At what share of N replaced by O does the lattice parameter b of YSc2InN4 (P2/m) reach 3.2741 Å, to within 0.0020 Å? We answer this with calculations using PBEsol in VASP. Only the settings 0, 6.25, 12.5 and 25 % can be computed. Intermediate values are not available.

The opening run is made at 6.25 %, and it returns 3.2657 Å. Too low so far. To learn which way the value moves, we add a run at 12.5 %, which yields 3.2564 Å.

A linear estimate from the last two runs puts the target at roughly 0.6 %. The nearest setting we can use is 0 %, and there the result is 3.2752 Å. This lies within the tolerance, so we are finished after three runs.